Among 10 crystals that contain oxygen, which one has a Debye temperature of 402.38 K, within 10.00 K? We calculate the Debye temperature one candidate at a time with MACE-MPA-0 in MACE. Here is the mean atomic mass for each candidate, known before we start:

```
candidate	mean atomic mass (u)
ScBSO2 (Cc)	24.0
AlInO3 (R-3c)	38.0
Ba3GeO (Pm-3m)	100.1
LiHgAs3O6 (R3)	48.0
BaTiO3 (R3m)	46.6
HfNbO4 (P2_1/c)	55.9
Nb3RuO8 (Immm)	42.3
MoTe3O12 (P4/mmm)	41.9
CrInO3 (Pna2_1)	43.0
BaZr2PbO6 (P4/mmm)	62.3
```

So, going by earlier results for crystals that contain oxygen, a higher mean atomic mass mostly means a lower Debye temperature, and that is how the candidate is chosen. The first candidate is LiHgAs3O6, with a Debye temperature of 177.92 K. Since that is too low, ScBSO2, with a lower mean atomic mass of 24.0 u, is next. Result: 540.65 K. Following a straight line through the last two results lands at a mean atomic mass near 33.1 u. AlInO3, at 38.0 u, is the nearest remaining match, and it gives 439.93 K. A straight line through the last two results puts the target at a mean atomic mass of about 43.2 u. Among the candidates left, CrInO3 comes nearest with 43.0 u, and it gives 521.57 K. The result for CrInO3 moved away from the target, against the rule of thumb, so the mean atomic mass isn't the whole story. Still, the search goes on. We're above the target, so we pick BaTiO3, whose mean atomic mass of 46.6 u is higher. That gives 407.89 K. That settles it: this crystal is the one we were looking for.